Reaching a set strain normal to the plane in Fe3Co4Pd (Pm) by varying the biaxial strain in the (001) plane

Goal: find the biaxial strain in the (001) plane at which Fe3Co4Pd (Pm) has a strain normal to the plane of −2.19 % (±0.20 %). All runs used PET-OMat-S in UPET. Runs are only available at -1.5, -0.75, +0.75 and +1.5 %.

A first run at −0.75 % gives 1.16 %. So far the result is too high. Because a crystal that is stretched in a plane usually gets thinner across it, the setting moves to +0.75 %, which gives −1.19 %.

The last two runs, joined by a straight line, put the target near +1.39 %. The closest available, +1.5 %, gives −2.33 %. That is close enough, so the search stops after three runs.